Among 14 crystals that contain strontium, a crystal is sought with a maximum zone-centre phonon frequency without LO shift of 397.47 cm⁻¹, within a tolerance of 20.00 cm⁻¹. The maximum zone-centre phonon frequency without LO shift of each candidate is calculated in turn with PET-OMat-S, using UPET.

The candidates, together with their volumes per atom from earlier calculations, are listed below.

| candidate | volume per atom (Å³) |
|---|---|
| SrCaFePbO6 (F-43m) | 13.44 |
| Sr3CdFe2O6 (C2/m) | 14.90 |
| SrPtS2O (Cmcm) | 20.11 |
| Sr2MnTeO6 (C2/m) | 13.53 |
| SrTi2Si2 (P4mm) | 27.39 |
| SrZrBi2 (R-3m) | 32.48 |
| Sr3BiP (P-6m2) | 43.38 |
| Sr2ZrTiO6 (P4/mmm) | 13.39 |
| Sr2NbVO6 (P4/mmm) | 13.12 |
| Sr2NiOsO6 (P4/mmm) | 12.67 |
| Sr4P3 (I-43d) | 28.66 |
| SrCaMg2H8 (P-3m1) | 16.69 |
| SrMgTa2N4 (I-4m2) | 12.16 |
| Sr2PdO3 (Immm) | 15.52 |

In earlier results for crystals that contain strontium, the volume per atom and the maximum zone-centre phonon frequency without LO shift mostly move in opposite directions, those with a larger volume per atom having a lower maximum zone-centre phonon frequency without LO shift. This serves as a guide to the choice. Sr2ZrTiO6 is calculated first and gives 795.65 cm⁻¹. Being too high, this value points to a crystal with a larger volume per atom. SrTi2Si2, with 27.39 Å³, is calculated next and gives 408.46 cm⁻¹. This identifies the crystal sought, and the search concludes after two runs.